Matching a target density within crystals of space group I4/mcm

To find a density of 2.4 g/cm³ within 0.3 g/cm³ among 13 crystals of space group I4/mcm, candidates are calculated one at a time with PBE in VASP.

For all candidates, the mean atomic mass is known beforehand and listed below.

```
candidate  mean atomic mass (u)
SiGe2                        58
Na2N                         20
Pr2B                         98
RbAs2                        78
NbAl2                        49
ZnGeN3                       36
PdSn2Se5                     92
Pt2W                        191
Be2Pt                        71
Mg2O                         22
AlN                          20
CdSi2                        56
Sb2O                         87
```

For crystals of space group I4/mcm, earlier results indicate that the density is mostly higher where the mean atomic mass is higher. This guides the choice.

First, Pt2W is calculated, giving 18.8 g/cm³. Since the result is too high, we turn to a lower mean atomic mass and take Na2N (20 u). It gives 2.0 g/cm³. The straight line through the last two results reaches the target near a mean atomic mass of 24 u. The nearest candidate left is Mg2O (22 u), with 2.6 g/cm³. The search therefore ends here, with this crystal as the one sought.